### Searching crystals that contain carbon for a chosen density

The task is to find, among 12 crystals that contain carbon, one with a density of 1.75 g/cm³, give or take 0.07 g/cm³. Each candidate is calculated in turn with rVV10 in the unnamed code. We already know the mean atomic mass of all candidates. Here it is:

```
candidate	mean atomic mass (u)
H2C11OF4 (P-1)	12.6
H4C5 (P2_1/c)	7.1
AsH5C4SO4 (P-1)	14.9
H3Se2C4NO (P-1)	21.7
Se2C (R-3c)	56.7
FeC5O5 (C2/c)	17.8
H2C3S2 (P2_1/c)	14.6
CO2 (R-3c)	14.7
H3C4S (P2_1/c)	10.4
CF4 (C2/c)	17.6
Si3Ge2Sn3C4 (P3m1)	52.8
CS2 (R-3c)	25.4
```

Among crystals that contain carbon, a higher mean atomic mass usually goes with a higher density. The search uses this as a guide. We start with FeC5O5. The calculation gives 1.95 g/cm³. The result is too high. The next pick is CO2, with a lower mean atomic mass of 14.7 u. It returns 1.74 g/cm³. The result falls within the tolerance. This is the crystal the search set out to find.